Finding the share of C replaced by Ge at which Sn3C5 (P-43m) reached a chosen mean nearest-neighbour distance

The task was to find the share of C replaced by Ge that brought the mean nearest-neighbour distance of Sn3C5 (P-43m) to 1.8684 Å, within 0.0400 Å. Each run was a PBEsol calculation done in GPAW. We restricted ourselves to 0, 40, 60, 80 and 100 %, because no calculations could be carried out at any other setting.

The first run, at 60 %, gave 2.0037 Å. We were above the target and did not yet know the direction, so we tested 0 %. The result was 1.8417 Å.

This met the target of 1.8684 Å within the tolerance, so we stopped. By interpolating between the runs, we found that the value would be exactly 1.8684 Å at about 9.9 %.